We wanted to find the pressure at which Zn3CdO4 (Cm) had a lattice parameter b of 3.28 Å, give or take 0.01 Å. For that we ran MACE-MPA-0 in MACE 0.3.16. Only the settings 0, 4, 8 and 12 GPa are admissible for the calculations.

We started at 4 GPa and got 3.32 Å.

Since pressure usually shortens the lattice parameters, and our value was too high, we went to 8 GPa next. It came out at 3.29 Å.

That was within the tolerance, so we stopped there.